# Screening films with (110) faces for a target work function

Suppose a work function of 3.09 eV is required, within 0.06 eV. Which of 11 films with (110) faces provides it? We calculate candidates one at a time, using SIESTA with PBE. Before starting, we collect the mean nearest-neighbour distance of each candidate from earlier calculations in a table.

| candidate | crystal structure | film | mean nearest-neighbour distance (Å) |
|---|---|---|---|
| In5As3N2(110) | – | 11 Å, N at the surface | 2.4030 |
| NiCu(110) | P4/mmm | 7.0 Å | 2.4586 |
| Ni2SiGe(110) | Pmm2 | 4.6 Å | 2.3586 |
| AlRu(110) | – | 11 Å, Al at the surface | 2.5905 |
| LaTiSi2(110) | Pmn2_1 | 10.1 Å | 2.6040 |
| Fe2CoNi(110) | P4/mmm | 8.1 Å | 2.4059 |
| Ti2ZnPt(110) | P4mm | 4.6 Å | 2.5962 |
| Mo(110) | – | 9 Å, Mo at the surface | 2.6689 |
| LaScAu2(110) | – | 10 Å, Sc at the surface | 2.9330 |
| In2Ni3Bi2(110) | C2/m | 8.0 Å | 2.6437 |
| La2ZnAu(110) | P4/mmm | 10.7 Å | 3.1277 |

Earlier results for films with (110) faces show that those with a larger mean nearest-neighbour distance mostly have a smaller work function. This guides the choice of the next candidate.

Starting with Fe2CoNi(110), the calculation gives a work function of 4.41 eV. Too high, then. Next is In2Ni3Bi2(110), whose mean nearest-neighbour distance of 2.6437 Å is larger, and it yields 4.00 eV. To bring the result down, the search picks a crystal with a larger mean nearest-neighbour distance: La2ZnAu(110) (3.1277 Å). It gives 2.14 eV. From a linear estimate, the target corresponds to a mean nearest-neighbour distance near 2.8805 Å. The closest remaining crystal is LaScAu2(110), at 2.9330 Å, and its result is 3.08 eV. Here we have found the crystal in question, and no further run is needed.